Searching among crystals of space group P-6m2 for a chosen volume per atom

Our question is which of 12 crystals of space group P-6m2 has a volume per atom of 23.067 Å³, allowing a tolerance of 0.600 Å³. We calculate the volume per atom with rSCAN in GPAW, one candidate after another. For each candidate the mean atomic mass is known in advance, as the following table shows.

```
candidate	mean atomic mass (u)
Sr2Au2AsP	112.5
Ca2Cu2AsP	52.2
Ba2Cu2AsP	84.6
Au2SnBi	180.4
ScAlN2	25.0
AgAu2Sn	155.1
Ta2VN3	75.8
Mg2Cu2AsP	46.9
Cd2Cu2AsP	76.3
GaAlN2	31.2
SiGe	50.4
VW2N3	76.8
```

To choose among the candidates, we rely on earlier results for crystals of space group P-6m2. In those, a higher mean atomic mass has mostly been accompanied by a larger volume per atom.

For Ta2VN3, the first candidate, the result is 10.085 Å³. Since the result is too low, the next candidate should have a higher mean atomic mass. Au2SnBi, at 180.4 u, gives 24.680 Å³. From a linear estimate based on the last two results, the target lies at a mean atomic mass of about 168.8 u. Among those left, AgAu2Sn is nearest (155.1 u) and gives 21.894 Å³. This is where the search finishes, and it finishes without finding the crystal we wanted. From what we have learned so far, and following the rule behind the search, its mean atomic mass ought to fall between 155.1 u and 180.4 u. None of the remaining candidates has a mean atomic mass in that interval, so no further runs are needed. For reference, the best result came from AgAu2Sn, at 21.894 Å³.